For W2TeO9 (P4/mmm), the task is to find the biaxial strain in the (001) plane at which the volume per atom comes to 14.75 Å³, give or take 0.06 Å³. The runs were done with PET-OMAD-S in UPET. Keep in mind that we can only run the calculations at -2, -1, 0, +1 and +2 %, so the answer has to be one of those settings.

At 0 %, the starting point, the result is 14.16 Å³.

The current result is too low, and stretching a crystal usually gives it more volume. Putting those two together, the next setting to try was +2 %. It gave 14.73 Å³.

That is close enough to 14.75 Å³, so no further runs were needed.